Search over strain along [010] under uniaxial stress for a given volume per atom in Li7Sn2 (Cmmm)

The aim is to find the strain along [010] under uniaxial stress at which the volume per atom of Li7Sn2 (Cmmm) comes to 17.746 Å³, within 0.010 Å³, using r2SCAN+rVV10 calculations in VASP. The accessible settings are limited to 0, +0.5, +1 and +1.5 %, and no intermediate values can be run.

Starting at +1 %, the result is 17.815 Å³. Because stretching a crystal usually gives it more volume, a value that is too high indicates which side to search next. The choice is +0.5 %, giving 17.744 Å³. This meets the target of 17.746 Å³ within the tolerance, and no further runs are needed after two runs. Between the runs, interpolation puts the point of exactly 17.746 Å³ at about +0.514 %.